Adjustment of biaxial strain in the (0001) plane to reach a target mean nearest-neighbour distance in Nb2CN (P-3m1)

Calculations with PBEsol in VASP are used to find the biaxial strain in the (0001) plane at which the mean nearest-neighbour distance of Nb2CN (P-3m1) comes to 2.2084 Å, to within 0.0010 Å. Calculations are available only at -1, 0, +1 and +2 %.

The first run, at 0 %, gives 2.1989 Å. Because stretching a crystal usually moves its atoms apart, a value that is too low points to +2 % as the next setting. This run gives 2.2173 Å. A straight line through the two most recent results suggests the target near +1.0 %. The closest available setting is at +1 %, and there the value is 2.2080 Å. With this result inside the tolerance, the search is complete after three runs.